At which biaxial strain in the (0001) plane does Mo2TeSeS2 (P3m1) reach a band gap of 0.345 eV, within 0.020 eV? We answer this with HSE06 calculations in PySCF 2.15.1. Geometries were relaxed with PBE+D3(BJ) before the runs reported here. We can run at -2.4, -1.2, 0 and +1.2 % only.

At 0 %, the first result is 0.584 eV. Too high so far. To find the right direction, a second run at -2.4 % is made, giving 0.737 eV.

The result moved away from the target. Going the other way, +1.2 % gives 0.334 eV. After three runs, +1.2 % gives 0.334 eV, which meets the target of 0.345 eV.